**Searching crystals that contain chlorine for a given maximum zone-centre phonon frequency without LO shift**

Which of 8 crystals that contain chlorine has a maximum zone-centre phonon frequency without LO shift of 123.2 cm⁻¹, within 10.0 cm⁻¹? The maximum zone-centre phonon frequency without LO shift was calculated for one candidate at a time with PET-MAD-S 1.6 in UPET 0.3.1. Each candidate is listed below together with its known mean atomic mass.

\begin{tabular}{lrr}
\hline
candidate & structure & mean atomic mass (u) \\
\hline
CsRbCl2 & P4/mmm & 72 \\
Sc2Cl3F3 & P-6m2 & 32 \\
SnBN2Cl & I-4m2 & 39 \\
K4Br3Cl & Cmmm & 54 \\
Tl2BrCl & P4/mmm & 131 \\
LiInAsCl & P-6m2 & 58 \\
BaCaCl2F2 & R-3m & 48 \\
KClF4 & I4/mcm & 25 \\
\hline
\end{tabular}

Within crystals that contain chlorine, the mean atomic mass and the maximum zone-centre phonon frequency without LO shift have mostly moved in opposite directions in earlier results, those with a higher mean atomic mass having a lower maximum zone-centre phonon frequency without LO shift. The next candidate is chosen accordingly. For CsRbCl2, the first candidate, the calculated maximum zone-centre phonon frequency without LO shift is 156.6 cm⁻¹. As the result exceeds the target, the search moves to a higher mean atomic mass. The next candidate, Tl2BrCl (131 u), yields 125.8 cm⁻¹. This crystal meets the target within the tolerance and is the one sought.